We look for the biaxial strain in the (0001) plane at which BN (P6_3/mmc) has a mean nearest-neighbour distance of 1.4570 Å. A difference of 0.0010 Å is allowed. The runs use rev-vdW-DF2 in Quantum ESPRESSO. We can only run the calculation at -0.5, 0, +0.5 and +1 %. No other settings are available.

We start at 0 %. The result is 1.4501 Å. From physics we know that stretching a crystal usually moves its atoms apart. The current value is too low, so we move to +1 %. The result is 1.4646 Å. The linear estimate from the last two runs is about +0.48 %. The closest setting we can use is +0.5 %. There the result is 1.4574 Å. It is within the tolerance. So three runs were enough to reach the target.